I am searching for the biaxial strain in the (001) plane that brings the volume per atom of Fe2Co3Ni3 (P-4m2) to 10.984 Å³, within 0.020 Å³. Each run is an MEAM calculation in LAMMPS 22 Jul 2025. Runs are possible at -3, -2, -1 and 0 % and at no other setting.

I started at 0 % and got 11.288 Å³. The current value is too high, and stretching a crystal usually gives it more volume. That points me to -1 %, which came out at 11.189 Å³.

The last two runs, joined by a straight line, point to about -3.1 %. The closest I can take is -3 %, which gives 10.979 Å³. Good enough: the result is within tolerance, and I made three runs in total.